Our target is a density of states near the Fermi level of 0.370 states/eV per atom for CdTe (rock salt), within 0.010 states/eV per atom. We vary the biaxial strain in the (001) plane and calculate each setting with PBE+D3(BJ) in Quantum ESPRESSO. At present the workflow accepts just the settings -4.5, -3, -1.5 and 0 %.

We start at 0 % and get 0.438 states/eV per atom. At the outermost setting the first run gives a value that is too high. The remaining candidates all lie on one side, and the next run, with -1.5 %, gives 0.424 states/eV per atom.

The last step goes the right way but not far enough, so we continue to -4.5 %. It gives 0.345 states/eV per atom. The last two runs define a straight line that meets the target at roughly -3.6 %. We take -3 %, the nearest available setting, and obtain 0.394 states/eV per atom. Neither -4.5 % nor -3 % reaches the tolerance, although 0.370 states/eV per atom lies between their results. The search therefore stops with -3 % as the nearest setting, giving 0.394 states/eV per atom, and estimates by a straight line that the target falls at about -3.7 %.

We list the runs from this report in the table below, keeping the order in which they were made.

```
strain (%)	DOS within 0.2 eV of the Fermi level (states/eV per atom)
0	0.438
-1.5	0.424
-4.5	0.345
-3	0.394
```